Suppose we need a crystal with a minimum direct gap of 1.05 eV, within 0.10 eV, from a set of 9 crystals that contain sodium. Calculations with WC in FLEUR MaX-R8.1 are done for one candidate after another. The crystal structures had been relaxed beforehand with LDA. We already know the mean atomic mass of every candidate, as the table below shows.

| candidate | mean atomic mass (u) |
|---|---|
| NaTlF4 (R-3m) | 51 |
| Na4BrCl3 (Pmmm) | 35 |
| NaInF4 (R-3m) | 36 |
| Na2S (antifluorite) | 26 |
| Na2Mg3Te4 (P-43m) | 70 |
| Na2Cd3Te4 (P-43m) | 99 |
| NaGaF4 (R-3m) | 28 |
| NaYAsBr (R3m) | 67 |
| NaTaO3 (cubic perovskite) | 50 |

For crystals that contain sodium, a higher mean atomic mass mostly goes with a smaller minimum direct gap, as earlier results show. We use this to choose among the candidates. The search opens with NaTaO3, whose minimum direct gap is 3.04 eV. This is too high, so we turn to a crystal with a higher mean atomic mass: Na2Cd3Te4, with 99 u. It gives 1.01 eV. This is the crystal that was sought, so the search ends here.